For CdS (wurtzite), the pressure is varied until the basal-plane lattice thermal conductivity at 300 K comes to 9 W/(m K) within 1 W/(m K), with each run calculated by PET-OMat-S in UPET 0.3.1. We can run the calculations at 0, 2, 4 and 6 GPa, and at no other settings.

A first run at 0 GPa comes out at 15 W/(m K).
Starting from an end setting gave a result that is too high. The search therefore proceeds in the one direction left open, to 4 GPa, where the result is 9 W/(m K).
The search is complete after two runs, since the value meets the tolerance.